The question is which of 14 crystals that contain scandium has a Young's modulus of 454.59 GPa, within 20.00 GPa. I calculate the Young's modulus with PET-OMat-S in UPET 0.3.1, one candidate at a time.

We already have the formation energy for every candidate from earlier calculations. They are:

\begin{tabular}{lr}
\hline
candidate & formation energy (eV/atom) \\
\hline
Sc2TiRu3 (P-3m1) & -0.59 \\
RbScCuN2 (P-4m2) & -0.45 \\
ScTiB4 (Immm) & -0.93 \\
YSc2AlN4 (Pmmm) & -1.62 \\
ScAlGa2In2N6 (Cm) & -0.63 \\
LaScCrGa6 (F-43m) & -0.39 \\
Sc2Hf2Cu3Ag (I4mm) & -0.15 \\
ScMoC2 (P6\_3/mmc) & -0.47 \\
SmScIr4 (F-43m) & -0.73 \\
Sc2TaNbN4 (P-6m2) & -1.69 \\
ScTaMo4 (F-43m) & -0.02 \\
Sc6Al2CN (Fm-3m) & -0.87 \\
Sc3BBi (Pm-3m) & -0.56 \\
ScN (zinc blende) & -1.67 \\
\hline
\end{tabular}

I let earlier results for crystals that contain scandium guide the choice. In those, the Young's modulus is mostly lower where the formation energy is higher.

1. My first calculation is for LaScCrGa6 and gives 39.37 GPa.
2. The value is too low. Next is Sc2TaNbN4, with a lower formation energy of -1.69 eV/atom, and it gives 461.00 GPa.

It falls within the tolerance, so this crystal is the one, found after two runs.